### How biaxial strain in the (001) plane controls the minimum direct gap of Sr2MgWO6 (I4/m)

We look for the biaxial strain in the (001) plane that gives Sr2MgWO6 (I4/m) a minimum direct gap of 3.433 eV, to within 0.005 eV. Each run is an r2SCAN calculation in the unnamed plane-wave code. Only a limited set of settings is available. It consists of -1, 0, +1 and +2 %.

The first run, at 0 %, gives 3.471 eV. The result is too high. One run says nothing about direction. So +1 % is tried. The result is 3.436 eV. This is within the tolerance. The search ends.